Finding the number of layers that gives HfSe2 (CdI2 type) the band gap we want

Which number of layers gives HfSe2 (CdI2 type) a band gap of 0.47 eV, to within 0.01 eV? We find out by calculating with PBE in CP2K 2026.2. The geometry comes from another method: we relax each crystal structure with PBE+D3(BJ) before computing anything else. We can only run calculations at 1, 2, 3 and 5 layers, so those are the settings we have to work with.

We start at 1 layer and get 0.62 eV. Starting at an end of the range, we get a value that is too high. That leaves one direction to search in. 2 layers comes next and gives 0.54 eV.

The last step helps but doesn't reach the target, so we continue to 3 layers. That gives 0.50 eV. Good direction, too short a step. We go further, to 5 layers, and get 0.47 eV. Close enough: the result sits within the tolerance, so the search ends here.